NbCrN2 (P3m1): solving for the share of Nb replaced by Ta at a wanted lattice parameter c

Question: at what share of Nb replaced by Ta does the lattice parameter c of NbCrN2 (P3m1) reach 5.5404 Å, within 0.0010 Å? I answered this with r2SCAN calculations in VASP. Only 0, 33.3, 66.7 and 100 % can be run, and nothing in between.

At 66.7 % the result is 5.5553 Å. Too high. With a single point the direction is unknown, so a second run at 100 %: 5.5667 Å.

From a linear estimate the target lies at about 23 %, so next is 33.3 %, the closest available. It gives 5.5480 Å. Fitting a line through the last two results puts the target near 6 %. I ran the nearest setting, 0 %: 5.5410 Å. The target was 5.5404 Å, and this result is within the tolerance, which ends the search.